The density of MgGa4CdO8 (F-43m) depends on the strain along [110] under uniaxial stress, and PBEsol runs in VASP 6.6.1 are used to find where it reaches 5.836 g/cm³, within 0.004 g/cm³. Only the settings -2, -1, 0, +1 and +2 % are supported for runs.

The search starts at 0 %, where the result is 5.857 g/cm³. It is known that stretching a crystal usually lowers its density. As the value so far is too high, +2 % is the appropriate next setting. It yields 5.819 g/cm³. A straight line through the last two runs reaches the target at about +1.1 %. The nearest available setting is +1 %, which gives 5.837 g/cm³. This value is close enough to the target, and the search stops here.